**Matching a chosen volume per atom within a set of crystals that contain barium**

We want to find, among 10 crystals that contain barium, one with a volume per atom of 13.7 Å³ give or take 0.4 Å³. Each candidate is calculated in turn using the chgnet package with CHGNet 0.3.0+D3(BJ).

To guide the choice, here is the known mean atomic mass of each candidate.

```
candidate                  mean atomic mass (u)
Ba2TiPbO6 (Fm-3m)                         62.57
BaZrS3 (Pnma)                             64.95
Ba2CaWS6 (I4/m)                           69.09
Ba2LuRuO6 (Fm-3m)                         64.67
BaSnO3 (cubic perovskite)                 60.81
Ba2TiSnO6 (Pmm2)                          53.72
Ba2LaRuO6 (R-3)                           61.06
Ba2ZrTiO6 (P4/mmm)                        50.97
Ba2SnO4 (I4/mmm)                          65.34
BaSrTi2O6 (Amm2)                          41.67
```

Previous results for crystals that contain barium show volume per atom mostly increasing with mean atomic mass, so the candidates are chosen with that in mind.

First up is Ba2CaWS6. The calculation gives a volume per atom of 24.3 Å³.

Too high, so we pick a candidate with a lower mean atomic mass. Ba2TiSnO6 has 53.72 u and gives 13.8 Å³.

This crystal meets the target within the tolerance. The search took two runs in total.